From a set of 9 crystals of the Cu3Au type, a crystal with a Young's modulus of 51.19 GPa, allowing a deviation of 6.00 GPa, is to be found. Each candidate is calculated individually in UPET 0.3.1 at the PET-MAD-S 1.6 level. The following table lists the mean nearest-neighbour distance of every candidate, as known from earlier calculations.

| candidate | mean nearest-neighbour distance (Å) |
|---|---|
| Ag3Sn | 2.99 |
| Ag3Pd | 2.87 |
| Cu3Pd | 2.60 |
| Cu3Pt | 2.61 |
| ScPd3 | 2.81 |
| HfIr3 | 2.79 |
| BaIn3 | 3.53 |
| Au3Pd | 2.89 |
| YAl3 | 3.01 |

Earlier results for crystals of the Cu3Au type show that those with a larger mean nearest-neighbour distance mostly have a lower Young's modulus. This is used to guide the choice of candidates.

The calculation of Au3Pd is carried out first and gives 79.99 GPa. A larger mean nearest-neighbour distance is sought in the next candidate because the last result lies above the target. This leads to YAl3, with 3.01 Å, which gives 138.51 GPa. Contrary to expectation, YAl3 gives a value further from the target. This indicates that the mean nearest-neighbour distance is not all that counts, and further candidates are considered. A larger mean nearest-neighbour distance is sought in the next candidate because the last result lies above the target. This leads to BaIn3, with 3.53 Å, which gives 47.88 GPa. The search ends here, since this crystal reaches the target of 51.19 GPa within the tolerance after three runs.